We looked among 9 crystals of space group C2 that contain phosphorus for one whose formation energy came to -0.363 eV/atom, within 0.010 eV/atom, calculating one candidate after another with PBEsol in Quantum ESPRESSO. For each candidate, the mean atomic mass was known beforehand:

```
candidate      mean atomic mass (u)
AlGa2InP4                      50.6
Al8Ga2SbAs5P4                  48.8
In5As2P3                       81.7
AuAsP2S7                       50.8
Zn2Sn2AsP3                     67.0
Al5As2P3                       37.8
B5As2P3                        29.7
Ga2In4Sb3As2P                  95.4
LiNbP3HO10                     22.1
```

Previous calculations on crystals of space group C2 that contain phosphorus had shown a tendency for the formation energy to be higher when the mean atomic mass was higher. That tendency guided which candidate came next.

The search began with Al8Ga2SbAs5P4, which gave -0.410 eV/atom. The result fell short, so a crystal with a higher mean atomic mass came next. AlGa2InP4, at 50.6 u, gave -0.388 eV/atom. The value was too low, pointing to a higher mean atomic mass. The next candidate, AuAsP2S7 with 50.8 u, gave -0.061 eV/atom. The search ended without a match. Judging by the results so far and the rule that had guided the search, the crystal we wanted should have had a mean atomic mass between 50.6 u and 50.8 u, yet none of the untried candidates fell in that range. The closest result, after three runs, was that of AlGa2InP4, at -0.388 eV/atom.